This section searches 12 crystals of four elements for one with a bulk modulus of 66 GPa within 5 GPa. Each candidate's bulk modulus is calculated in turn with PET-MAD-S 1.6, using UPET 0.3.1. Earlier calculations give the following values of mean nearest-neighbour distance for the candidates.

\begin{tabular}{lrr}
\hline
candidate & structure & mean nearest-neighbour distance (Å) \\
\hline
Sc2Al3InN6 & Amm2 & 2.04 \\
BeCuSn2As4 & I-4 & 2.37 \\
Pd4Bi4TeSe3 & R3 & 2.71 \\
Na2Ag2TeSe & P4mm & 2.91 \\
SrCa3Zn2As4 & Amm2 & 2.55 \\
Ga5Sb2As2P & Imm2 & 2.46 \\
AlCd2AgSe4 & I-42m & 2.49 \\
Mg2Zn3SeS4 & R3m & 2.37 \\
YAlIn2N4 & Cm & 2.04 \\
TiNbAlC & P-6m2 & 2.31 \\
LiScSeS & P3m1 & 2.52 \\
Ti2VWSi8 & C222 & 2.50 \\
\hline
\end{tabular}

For crystals of four elements, previous results indicate that the bulk modulus is mostly lower where the mean nearest-neighbour distance is larger, and the search makes use of this. The search starts with AlCd2AgSe4, which gives 51 GPa. The value falls short of the target, so the next candidate should have a smaller mean nearest-neighbour distance. Ga5Sb2As2P, at 2.46 Å, gives 59 GPa. Since the result is below the target, BeCuSn2As4 is chosen next for its smaller mean nearest-neighbour distance of 2.37 Å. Its result is 65 GPa. This crystal is therefore the one being looked for.